# Dependence of the volume per atom of CdS (wurtzite) on biaxial strain in the (0001) plane

The question is at which biaxial strain in the (0001) plane the volume per atom of CdS (wurtzite) reaches 25.97 Å³, within 0.08 Å³. Calculations with Stillinger-Weber in LAMMPS answer it. Calculations are available only at 0, +1.5, +3 and +4.5 %, so the answer must be chosen from these settings.

A first calculation at 0 % yields 24.83 Å³. The value so far is too low. Since stretching a crystal usually gives it more volume, the next run uses +1.5 %, which gives 25.40 Å³.

From a linear estimate based on the last two runs, the target should lie near +3.0 %. The run at +3 %, the nearest available setting, gives 25.96 Å³. The target of 25.97 Å³ is thereby reached within the tolerance, after three runs in total.